The share of Ga replaced by In that gives AlGaAsP (R3m) a chosen lattice parameter a

The question here is at which share of Ga replaced by In the lattice parameter a of AlGaAsP (R3m) reaches 6.9034 Å, within 0.0100 Å. It is answered with PBEsol calculations in VASP. For this question the available runs cover 0, 33.3, 66.7 and 100 % only.

At 100 %, the starting point, the calculation yields 7.0831 Å. Too high at the extreme setting, so the next run moves inward. At 33.3 % the result is 6.8986 Å. With this the result falls inside the tolerance, so no further runs are needed.